Selecting from single layers by electron affinity

Among 13 single layers, one with an electron affinity of 4.1 eV, within 0.1 eV, is sought. Candidates are calculated one at a time with revPBE in GPAW. The crystal structures were relaxed beforehand with PBE. The following values of band gap for the candidates come from earlier calculations.

| candidate | band gap (eV) |
|---|---|
| ZrPtS4 | 0.8 |
| GeS | 1.8 |
| Re2WS6 | 0.4 |
| WMo2S6 | 1.6 |
| Mg2GeSe6S | 1.5 |
| SnSe2 | 0.8 |
| Sc2Bi2Te2SeS3 | 0.8 |
| GeSe | 1.2 |
| GeTe | 0.9 |
| CrCl3 | 1.8 |
| GeO | 2.8 |
| FeCl3 | 0.6 |
| GeSnSe2S2 | 0.3 |

Within single layers, band gap and electron affinity mostly move in opposite directions in earlier results, with a larger band gap giving a smaller electron affinity. This guides which candidate comes next. The first candidate is ZrPtS4, and its electron affinity comes out as 5.2 eV. Too high, so the search moves to a larger band gap. WMo2S6, at 1.6 eV, gives 4.1 eV. This crystal meets the target within the tolerance, which ends the search.